Sought here is the pressure that gives Rh (fcc) a density of 13.088 g/cm³ within 0.020 g/cm³. The values come from LDA in VASP. At settings other than 0, 4, 8 and 12 GPa, no runs can be done.

At 0 GPa, the first run gives 12.918 g/cm³. Next is 4 GPa, chosen because pressure raises the density and the value so far is too low. It gives 13.077 g/cm³. The target of 13.088 g/cm³ is met within the tolerance, and the search is complete after two runs.